The question was at which share of As replaced by N the transverse speed of sound of Al2Ga3InAs6 (P31m) reached 3.28 km/s, within 0.09 km/s. I answered it with calculations using PBEsol in the unnamed plane-wave code. The set of settings open to calculation was 33.3, 66.7, 83.3 and 100 %, and nothing else.

At 100 %, the first result was 4.26 km/s. The result from the first run, made at an end setting, was too high. Because no setting existed past that end, the search could only continue in one direction, and 83.3 % gave 3.83 km/s.

Drawing a straight line through the last two results put the target at roughly 62 %, so I ran the closest available setting, 66.7 %. It gave 3.49 km/s. The last step had gone the right way but not far enough, so the next run was at 33.3 %, further on. It gave 3.04 km/s. I stopped once it was clear that no setting would work. 33.3 % and 66.7 % are neighbours, and their results enclosed 3.28 km/s, but neither came within the tolerance. A straight line through the two results crosses the target at about 51 %. The closest actual result was 3.49 km/s, for 66.7 %.